Which pressure gives Ti2AlBiO6 (P4/mmm) a lattice parameter c of 7.7486 Å, within 0.0050 Å? Runs with r2SCAN in VASP 6.6.1 settle the question. Calculations are available only at the following settings: 0, 2.5, 5, 7.5 and 10 GPa.

A first run is made at 0 GPa. It gives 7.7964 Å. The result is too high, and because pressure usually shortens the lattice parameters, the next setting is 2.5 GPa. It yields 7.7709 Å.

A straight line through the last two runs reaches the target at about 4.7 GPa. The nearest available setting, 5 GPa, gives 7.7463 Å. The target of 7.7486 Å is thus met within the tolerance, and the search stops here.